Which of 8 crystals that contain cadmium has a band gap of 0.991 eV, within 0.050 eV? The band gap is calculated for one candidate at a time with PBEsol+D3(BJ) in GPAW. The crystal structures had been relaxed beforehand with a different method, HSE06. The table below lists the mean atomic masses of the candidates, which are already known.

```
candidate          mean atomic mass (u)
CdSiAs2 (I-42d)                      73
InCdAgSe3 (Cm)                       95
Mg2Cd3Te3Se2 (Cm)                    93
MgCdS2 (P3m1)                        50
Cd2HgC3N6 (C2/m)                     45
CdCN2 (R-3m)                         38
CdHg2C3N6 (C2/m)                     53
CdAg2SiSe2S2 (C2)                    72
```

Among crystals that contain cadmium, a higher mean atomic mass has in earlier results mostly gone together with a smaller band gap. The search draws on this tendency.

The first candidate is MgCdS2. Its band gap comes out as 1.808 eV. The value lies above the target. A higher mean atomic mass is called for, and CdSiAs2, at 73 u, gives 0.551 eV. Since the value is too low, the next candidate should have a lower mean atomic mass. For CdHg2C3N6 (53 u), the result is 1.035 eV. With this result the target is met within the tolerance. This crystal is the answer, and the search took three runs.